For PbTe (rock salt), I searched for the isotropic strain that sets its energy above the undeformed crystal to 40 meV/atom, within 2 meV/atom, using r2SCAN in the unnamed code. The settings available to me were limited to -3, -2.5, -2, -1.5, -1 and -0.5 %.

My first run, at -0.5 %, gives 1 meV/atom. So far the value was too low. It is well established that the energy rises as the crystal is deformed further, so the next setting to try was -1 %, and it gave 4 meV/atom. I moved the right way but fell short, so next came -1.5 %, which gives 10 meV/atom.

That step went the right way but not far enough, so I went further, to -2.5 %. It gives 28 meV/atom. The last step helped but was not enough. Going on to -3 %, I obtained 41 meV/atom. This falls within the tolerance, and I stopped there.